**Electronic permittivity of SiO2 (rutile) as a function of share of Si replaced by Hf**

The share of Si replaced by Hf is varied until the electronic permittivity of SiO2 (rutile) equals 4.25 to within 0.04. Each run is a calculation with r2SCAN in the unnamed plane-wave code. Calculations are available only at the following settings: 0, 25, 50, 75 and 100 %.

The search begins at 0 %, where the result is 3.26. With the first run placed at the limit of the range and its value below the target, the choice of direction is fixed. The workflow proceeds to 50 %, for which the result is 4.04. A straight line through the last two runs reaches the target at about 63 %. The nearest available setting is 75 %, which gives 4.27. As this lies within the tolerance, the search terminates here.